Which of 11 crystals of space group Cm has a formation energy of -1.43 eV/atom, within 0.05 eV/atom? To find out, I calculated the formation energy with PBE+D3(BJ) in the unnamed code for one candidate after another.

For all candidates the mean atomic mass was known beforehand, as listed here.

```
candidate,mean atomic mass (u)
Nb3WTe3S5,83.80
W4Te3Se5,126.08
Ta2PdP3F3,68.69
Ga3Ag3TeSe5,87.94
GaIn3TeSe3,97.34
BiSb5Te9,131.08
W4S3O5,75.96
Zr2HfSe2S4,71.90
TaFeSe4,92.11
MgSn3O4,55.55
NbWSe4,98.77
```

The choice of candidates follows earlier results for crystals of space group Cm: there, those whose mean atomic mass is higher mostly have a formation energy that is higher as well. I calculated Nb3WTe3S5 first. The result was -0.83 eV/atom. That is too high, so I moved to a crystal with a lower mean atomic mass: MgSn3O4, at 55.55 u. It gave -1.46 eV/atom. With this result within the tolerance, the search is over after two runs, and this is the crystal I was after.